**Pressure as a means of setting the volume per atom of CoSbS (Pmn2_1)**

For CoSbS (Pmn2_1), we seek the pressure that yields a volume per atom of 16.16 Å³ to within 0.04 Å³, by means of PBEsol calculations in VASP. The search is restricted to the discrete settings 0, 2.5, 5 and 7.5 GPa.

The first calculation, at 0 GPa, gives 16.44 Å³. The result to date is too high. It is established that pressure lowers the volume per atom, so the search continues with 5 GPa, for which a value of 15.87 Å³ is obtained. A straight line through the last two runs reaches the target at approximately 2.5 GPa. The nearest available setting, 2.5 GPa, gives 16.14 Å³. The result agrees with 16.16 Å³ to within the tolerance, so the search ends here, after three runs in total.